## Matching a set mean nearest-neighbour distance within a group of crystals that contain lithium

The task is to find a crystal among 13 crystals that contain lithium whose mean nearest-neighbour distance is 2.068 Å. A deviation of 0.030 Å is allowed. We calculate one candidate after another with MACE-MPA-0 in MACE 0.3.16. For all candidates, the mean atomic mass is known in advance. It is listed below.

```
candidate,structure,mean atomic mass (u)
Li2PdH4,I4/mmm,17.76
Li2ZrF6,P-31m,24.34
LiErSe2,R-3m,83.04
LiGaS2,Pna2_1,35.20
BaLiCuO2,P-4m2,47.96
BaLi4N2,I4_1/amd,27.59
Li4CoCuO4,P2/m,21.42
KLiTe2H2,Pm,50.54
LiCu,P4/mmm,35.24
LiMnPO4,Fdd2,22.41
LiTi2O4,Imm2,23.81
LiZrSiAs,P4/nmm,50.29
Li4SeS,P4/mmm,23.13
```

Earlier results for crystals that contain lithium show a trend. Those with a higher mean atomic mass mostly have a larger mean nearest-neighbour distance. We use this to choose the next candidate.

First comes Li2PdH4. The calculated mean nearest-neighbour distance is 1.827 Å. We are below the target. Next is BaLi4N2, with a higher mean atomic mass of 27.59 u. Its result is 2.104 Å. A linear estimate from the last two results points to a mean atomic mass near 26.31 u. The closest remaining candidate is Li2ZrF6 (24.34 u). The result is 2.057 Å. This crystal meets the tolerance. The search ends after three runs.